Calculations with PBEsol in GPAW 26.7.0 were run one candidate at a time to find which of 8 crystals that contain silicon had a density of 4.1 g/cm³, within 0.2 g/cm³. The following table lists the mean atomic mass, already known for each candidate.

| candidate | mean atomic mass (u) |
|---|---|
| Si3N4 (P31c) | 20.04 |
| TaReSi (Ima2) | 131.75 |
| TaSiC2 (R3m) | 58.26 |
| Ti4PdPt3SiSn3 (R3m) | 105.61 |
| CrSi (P2_13) | 40.04 |
| SnGeSiC (Pmm2) | 57.86 |
| TiTaSi2 (R-3m) | 71.25 |
| NaInSi2O6 (C2/c) | 29.00 |

We used a trend seen in earlier results for crystals that contain silicon: a higher mean atomic mass mostly went with a higher density.

1. The calculation for the first candidate, TiTaSi2, gave 7.3 g/cm³.
2. Since the value was too high, the next candidate had a lower mean atomic mass. This was CrSi, with a mean atomic mass of 40.04 u, and it gave 5.6 g/cm³.
3. The result was above the target, and we moved to a lower mean atomic mass with NaInSi2O6 (29.00 u), which gave 4.1 g/cm³.

This crystal met the requirement, and no further candidates were checked.